At what biaxial strain in the (001) plane does the density of MgO (rock salt) reach 3.390 g/cm³, to within 0.010 g/cm³? Calculations with PBEsol in SIESTA answer the question. The calculations can only be run at a fixed set of settings, however: -2.4, -1.2, 0, +1.2 and +2.4 %.

Starting at 0 %, we obtain 3.519 g/cm³. Because stretching a crystal usually lowers its density, a value that is too high points towards +2.4 %. Running that setting yields 3.394 g/cm³. This falls within the tolerance of the target, and the search ends after two runs.